## Determination of the biaxial strain in the (111) plane at which AlP (zinc blende) attains a given strain normal to the plane

The question to be answered is at which biaxial strain in the (111) plane the strain normal to the plane of AlP (zinc blende) reaches 0.897 %, within 0.080 %. It is answered by calculations with PBE in VASP. Calculations can be carried out at the following settings only: -1.6, -0.8, +0.8 and +1.6 %.

A first run is made at +1.6 %, and a value of -0.796 % is obtained. The next setting is fixed by the observation that a crystal that is stretched in a plane usually gets thinner across it. As the present value is too low, the run is made at -0.8 %. It gives 0.418 %.

A straight-line estimate from the last two runs gives approximately -1.75 %. The nearest possible setting, -1.6 %, is taken, and a value of 0.847 % results. This value is accepted, as it lies within the tolerance of the target.